At which share of Si replaced by Ge does the lattice parameter a of SiO2 (P4_32_12) come to 5.021 Å, within 0.002 Å? This is determined here with PBEsol calculations carried out in the unnamed plane-wave code. Runs can be carried out only at 0, 25, 50 and 75 %, so the answer has to be found among these settings.

At 50 %, the first run gives a value of 4.998 Å. The result so far is too low, but with only one point the direction of change is not yet known. A second run at 25 % gives 5.020 Å. With this result the target of 5.021 Å is met within the tolerance, and the search ends.